**Tuning the band gap of Ge3N4 (P31c) by biaxial strain in the (0001) plane**

This page records a search for the biaxial strain in the (0001) plane that brings the band gap of Ge3N4 (P31c) to 3.92 eV (tolerance 0.02 eV), using GLLB-SC as implemented in GPAW. Structural relaxation was carried out beforehand with LDA, and the resulting structures were used without further change. Runs can be carried out at -0.5, 0, +0.5 and +1 % and at no other settings.

The search begins at 0 %, where the result is 4.06 eV. A second run at +0.5 % is needed to find the direction, since the value so far is too high. It returns 3.91 eV. This result is close enough to the target, within the stated tolerance, and the search ends at this point. Between the runs, interpolation gives about +0.467 % as the setting for precisely 3.92 eV.